We seek the pressure at which SnPbO3 (cubic perovskite) has a band gap of 2.399 eV, within 0.030 eV. The answer comes from r2SCAN calculations in the unnamed plane-wave code. We can compute results at 0, 2.5, 5 and 7.5 GPa, and at no other setting.

The search begins at 0 GPa, with a result of 2.217 eV. The search started from an extreme setting. That run gave a value that was too low. All remaining settings therefore lie on one side. The next choice was 5 GPa, which gave 2.595 eV.

A linear estimate from the last two runs points to about 2.4 GPa. We run the closest setting, 2.5 GPa, and get 2.411 eV. The result lies within the tolerance. No further runs are needed.

Each run is listed in the table below, in sequence.

```
pressure (GPa)  band gap (eV)
0                       2.217
5                       2.595
2.5                     2.411
```